We want to find the biaxial strain in the (001) plane at which ZnSe (zinc blende) has a density of 5.06 g/cm³, give or take 0.01 g/cm³. The runs use PBE in Quantum ESPRESSO. The settings available for a run are 0, +0.8, +1.6 and +2.4 %, and nothing in between.

We start at 0 % and get 5.09 g/cm³. So far the value is too high, and stretching a crystal usually lowers its density. That points to +1.6 % as the next setting, and it gives 5.02 g/cm³. The last two results, joined by a straight line, point to about +0.69 %. Running at the nearest available setting, +0.8 %, gives 5.06 g/cm³. So +0.8 % is the setting we were looking for, with a value of 5.06 g/cm³, found in three runs.